Finding the strain along [100] under uniaxial stress that gives Ta6AsCN4 (Pm) the mean nearest-neighbour distance I want

To find the strain along [100] under uniaxial stress at which Ta6AsCN4 (Pm) has a mean nearest-neighbour distance of 2.1311 Å (within 0.0005 Å), I ran a series of PBE calculations with VASP. Runs are only possible at 0, +1, +2 and +3 %, so the answer has to come from one of those settings.

The first run, at 0 %, gives 2.1247 Å. The value so far is too low, and since stretching a crystal usually moves its atoms apart, the next setting to try is +1 %, which gives 2.1277 Å. From a straight line through the last two runs, the target should be met at around +2.1 %. The closest setting is +2 %, and it gives 2.1309 Å. That falls within the tolerance, so no further runs are needed.